10 crystals that contain lanthanum are candidates. Target Young's modulus: 106.4 GPa, within 2.0 GPa. Each is calculated in turn with PET-OMat-S in UPET.

From earlier calculations, the candidates have the following mean nearest-neighbour distances.

```
candidate    structure  mean nearest-neighbour distance (Å)
LaGa5Pt         P4/mmm                                2.770
La2ScAlO6           Pm                                2.002
LaMg2Pt9          R-3m                                2.752
LaSb         rock salt                                3.274
LaCoPdSi2        I-4m2                                2.578
LaZnSi        P6_3/mmc                                2.720
NaLaCu10        P6/mmm                                2.564
LaZrHf2           Pmm2                                3.148
Li2La2Si2Sn     Cmc2_1                                2.787
LaAlRu            Imma                                2.743
```

For crystals that contain lanthanum, earlier results link a larger mean nearest-neighbour distance mostly to a lower Young's modulus, which guides the next choice.

The first candidate, LaSb, gives 67.0 GPa. The value lies below the target, and a candidate with a smaller mean nearest-neighbour distance is taken: LaAlRu (2.743 Å), which gives 93.4 GPa. Linear estimate from the last two results: mean nearest-neighbour distance about 2.482 Å. Closest remaining is NaLaCu10, at 2.564 Å, giving 97.3 GPa. The last two results, joined by a straight line, reach the target at a mean nearest-neighbour distance of approximately 2.146 Å. The next candidate is therefore La2ScAlO6 (2.002 Å), giving 105.5 GPa. This crystal lies within tolerance of the target, and the search is complete.